The target here is a band gap of 1.650 eV for CsPbBrCl2 (P4/mmm), accepted within 0.010 eV. Runs at different values of the strain along [100] under uniaxial stress are calculated with revPBE in ABINIT 10.8.3 until one meets it. The crystal structures used here were relaxed beforehand with PBEsol. No run can be made at settings other than -3, -2, -1 and 0 %.

The starting point is 0 %, and the result there is 1.771 eV. The first run used the setting at one end of the available range, and its result was too high. Only settings on one side of it remain, so the next run uses -1 %, which gives 1.712 eV. A linear estimate from the last two results places the target near -2.1 %. The next run is therefore at -2 %, the closest setting available, and it gives 1.647 eV. This result is within the tolerance, so the search ends here.

Here is the complete set of runs from this workflow, arranged by the order of execution.

```
strain (%)  band gap (eV)
0                   1.771
-1                  1.712
-2                  1.647
```